We want the biaxial strain in the (100) plane at which NbFePb2O6 (P4/mmm) has a mean nearest-neighbour distance of 2.1249 Å. A deviation of up to 0.0006 Å is acceptable. The calculations use PBE in VASP. Runs are available only at -1, -0.5, 0, +0.5 and +1 %.

The starting point is 0 %. There the value is 2.1307 Å.

At this point the value is too high. A known fact helps here: stretching a crystal usually moves its atoms apart. It points the search toward -1 %. The value for -1 % is 2.1192 Å.

A straight line through the last two runs reaches the target at about -0.50 %. The nearest available setting is -0.5 %. It gives 2.1250 Å.

At -0.5 % the result is 2.1250 Å, close enough to 2.1249 Å. We stop here, after three runs.